The task is to find the share of Li replaced by Na that brings the mean nearest-neighbour distance of Li (bcc) to 3.16 Å. A deviation of up to 0.03 Å is accepted. We use PBEsol in Quantum ESPRESSO 7.5. We can compute results at 0, 25, 75 and 100 %, and at no other setting.

The search begins at 100 %, with a result of 3.61 Å. The search started from an extreme setting. That run gave a value that was too high. All remaining settings therefore lie on one side. The next choice was 25 %, which gave 3.16 Å. The result lies within the tolerance. No further runs are needed.